# Searching crystals that contain vanadium for a wanted density of states near the Fermi level

Here we search among 11 crystals that contain vanadium for one with a density of states near the Fermi level of 0.44 states/eV per atom, within 0.04 states/eV per atom. Each candidate is calculated in turn with PBEsol in the unnamed plane-wave code. From earlier calculations, the volume per atom of each candidate is already known, and the table below lists these values.

| candidate | volume per atom (Å³) |
|---|---|
| V3Ni (Pm-3n) | 12.24 |
| Sc2V2SiGe (P4mm) | 16.35 |
| VMoC (P3m1) | 11.42 |
| ZrHfV4Co4 (Cmmm) | 14.19 |
| TiVC2 (P-6m2) | 10.99 |
| Hf2TiVN4 (I4/mmm) | 10.36 |
| ErV (WC type) | 18.76 |
| V5Sn (Cmmm) | 14.14 |
| Ti2VC2N (I4mm) | 9.30 |
| HfV3N4 (P4/mmm) | 9.37 |
| VMo3 (Immm) | 14.70 |

Earlier results for crystals that contain vanadium show that those with a larger volume per atom mostly have a higher density of states near the Fermi level, and we use this to guide the choice.

ZrHfV4Co4 goes first, with a density of states near the Fermi level of 0.81 states/eV per atom.

To bring the result down, we choose V5Sn, whose volume per atom is smaller at 14.14 Å³. The calculation gives 0.93 states/eV per atom.

The result for V5Sn moved away from the target, against the rule of thumb, so the volume per atom is not all that counts. We carry on with the search. To bring the result down, we choose V3Ni, whose volume per atom is smaller at 12.24 Å³. The calculation gives 1.48 states/eV per atom.

The rule of thumb fails for V3Ni, whose result lies further from the target. So the volume per atom is not all that counts. We continue. To bring the result down, we choose Ti2VC2N, whose volume per atom is smaller at 9.30 Å³. The calculation gives 0.42 states/eV per atom.

This crystal meets the target of 0.44 states/eV per atom within the tolerance, which ends the search after four runs.